Among 10 crystals of space group P4/nmm, one with a maximum zone-centre phonon frequency without LO shift of 140 cm⁻¹ within 8 cm⁻¹ is the goal. We compute the maximum zone-centre phonon frequency without LO shift candidate by candidate with SevenNet-l3i5 in SevenNet 0.13.0. Earlier calculations give the volume per atom of each candidate, as the table below lists.

| candidate | volume per atom (Å³) |
|---|---|
| ZrAgSiAs | 18.0 |
| AgPbOF | 16.0 |
| CaZn2Ga2 | 19.5 |
| ThNi2P2 | 15.2 |
| ThBiSe | 28.7 |
| TiAu | 17.2 |
| ThSbSe | 27.0 |
| ThAsSe | 24.5 |
| TiBrCl | 23.2 |
| LiPbOF | 13.3 |

Earlier results for crystals of space group P4/nmm show that those with a larger volume per atom mostly have a lower maximum zone-centre phonon frequency without LO shift, and this guides the choice of the next candidate.

The first candidate is CaZn2Ga2, and its maximum zone-centre phonon frequency without LO shift is 229 cm⁻¹. That is too high, so the next candidate has a larger volume per atom: TiBrCl, at 23.2 Å³. It gives 228 cm⁻¹. The value lies above the target, and ThSbSe, with a larger volume per atom of 27.0 Å³, comes next. The calculation yields 143 cm⁻¹. This meets the target of 140 cm⁻¹, so this crystal is the one sought.